The task is to find, among 12 crystals that contain silicon, one with a density of 10.79 g/cm³ to within 0.30 g/cm³. Candidates are calculated one by one with PBEsol in VASP 6.6.1.

The known mean atomic masses of the candidates are as follows.

```
candidate     structure  mean atomic mass (u)
Zn2SiO4            Cmmm                    32
Si2Ge5C           P-42m                    54
SiSn4Pb3             Cm                   141
ZrSiSe           P4/nmm                    66
Ti3SiO8            C2/m                    25
Ta2SiN           P4/mmm                   101
TiNb2PdSi4           Pm                    57
Si6GeSn            P3m1                    45
TiTa3Si8           C222                    68
Li2NiSiO4          Fmm2                    21
Co2NiRu2Si10         Cm                    44
TiPt3Si3Ge           Pm                    99
```

In earlier results for crystals that contain silicon, those with a higher mean atomic mass have mostly shown a higher density. The search makes use of this.

The first candidate is TiTa3Si8, with a density of 7.95 g/cm³.

The result falls short of the target. The next candidate is therefore Ta2SiN, whose mean atomic mass is higher at 101 u, and it yields 12.33 g/cm³.

A linear estimate from the last two results places the target near a mean atomic mass of 89 u. The closest remaining candidate is TiPt3Si3Ge, at 99 u, which yields 10.66 g/cm³.

This crystal meets the target within the tolerance and is the one sought, found after three runs.